This search covers 10 crystals of three elements, and the aim is a minimum direct gap of 1.7 eV within 0.1 eV. Candidates are calculated one by one with PBEsol+D3(BJ) in Quantum ESPRESSO. From earlier calculations, the mean nearest-neighbour distances of the candidates are as follows.

| candidate | mean nearest-neighbour distance (Å) |
|---|---|
| AlBN2 (P-6m2) | 1.6521 |
| BPO4 (I-4) | 1.4771 |
| ZnCdSe2 (P-4m2) | 2.4695 |
| InCuO2 (R-3m) | 1.9013 |
| Zn4Te3Se (Pmm2) | 2.5081 |
| AlInP2 (P3m1) | 2.3899 |
| GaAlN2 (P-4m2) | 1.8986 |
| Mg3ZnO4 (Pm-3m) | 2.0964 |
| SrGeO3 (cubic perovskite) | 2.0472 |
| CaLiH3 (cubic perovskite) | 1.8998 |

For crystals of three elements, earlier results point to a link: a larger mean nearest-neighbour distance usually comes with a smaller minimum direct gap. The search uses this as a guide.

Starting with Mg3ZnO4, the calculation gives 3.6 eV.

Since the result is above the target, the next candidate has a larger mean nearest-neighbour distance. The choice is AlInP2 (2.3899 Å), which gives 1.7 eV.

Here the search stops, since this crystal meets the target within the tolerance.